We seek, among 11 crystals of two elements, one with a band gap of 3.49 eV (tolerance 0.30 eV). Candidates are calculated one by one with MVS in VASP. The geometries used here come from relaxations with r2SCAN+rVV10. Known values of mean atomic mass for the candidates:

| candidate | structure | mean atomic mass (u) |
|---|---|---|
| GeH4 | C2/c | 15 |
| PtS2 | P6_3mc | 86 |
| CO2 | P4_2/mnm | 15 |
| WSe2 | P6_3/mmc | 114 |
| TiS2 | P6_3mc | 37 |
| MoO3 | P2_1/m | 36 |
| WS2 | P6_3/mmc | 83 |
| WTe2 | P6_3/mmc | 146 |
| PbS2 | P6_3mc | 90 |
| CO2 | Pbcn | 15 |
| Ge2O3 | R-3 | 39 |

In earlier results for crystals of two elements, the mean atomic mass and band gap mostly move in opposite directions, a higher mean atomic mass going with a smaller band gap. This shapes the choice. Starting with PbS2, the calculated band gap is 0.77 eV. Below target, so the next candidate has a lower mean atomic mass. This is Ge2O3, at 39 u, giving 3.32 eV. This is the crystal we were looking for, so the search ends here.